# Finding the thickness of a film with (001) faces at which CaF2 (Pnma) reaches a target electron affinity

We want the thickness of a film with (001) faces at which CaF2 (Pnma) has an electron affinity of 1.160 eV. A tolerance of 0.010 eV is allowed. The runs use PBEsol in Quantum ESPRESSO. Runs are possible only at 3.5, 7, 10.4 and 13.9 Å.

First run: 13.9 Å. Result: 1.131 eV.

As the first run was made at an end of the range and fell short, there is just one direction left to explore. Trying 10.4 Å gives 1.158 eV.

The result lies within the tolerance, so the search is over.